We want the minimum direct gap of Li2TaNbO6 (R3) at 3.492 eV, within 0.004 eV, and need the biaxial strain in the (0001) plane that gets us there. Method: PBE, program: Quantum ESPRESSO 7.5. The available settings are limited to 0, +1, +2 and +3 %, and the answer must be sought among these.

First run at 0 %: 3.572 eV.

Since the first run already used an extreme setting and its value was too high, the search can only move one way. +2 % is next and gives 3.520 eV.

A straight line through the last two runs hits the target at about +3.1 %. The nearest available setting is +3 %, which gives 3.490 eV.

That matches 3.492 eV within the tolerance. Search finished.